I searched for the share of S replaced by Sb that gives EuS (rock salt) a lattice parameter a of 5.87 Å, accepting a deviation of 0.01 Å. All runs used PBE with VASP. The available settings are limited to 0, 6.25, 12.5 and 25 %, so the answer has to be taken from among these.

At 0 %, the calculation gives 5.84 Å.

With the first run at the end of the available range giving a value that is too low, all remaining settings lie on one side of it. Of these, 6.25 % is tried next and gives 5.89 Å.

Neither 0 % nor 6.25 % gives a result within the tolerance, although the target of 5.87 Å lies between their results and the two are neighbouring settings. The search therefore ends with no match. The better of the two is 6.25 %, at 5.89 Å, and a straight line between the results would meet the target near 3.8 %.